Our task is to find the biaxial strain in the (0001) plane at which Ti2AlC (P6_3/mmc) has an in-plane stress of −4.70 GPa, within 0.40 GPa. Calculations with SevenNet-l3i5, run in SevenNet 0.13.0, will answer it. Only the settings -1.5, -0.75, +0.75 and +1.5 % are open to calculation, and no values in between can be tried.

Our first calculation is made at −0.75 %. It gives −2.35 GPa. So far the value is too high. Physics gives a clear hint here: more stretching needs more tensile stress. Following that hint, we move to −1.5 % and obtain −4.89 GPa. This is within the tolerance, and the search ends here after two runs. Interpolation between the runs places exactly −4.70 GPa at about −1.444 %.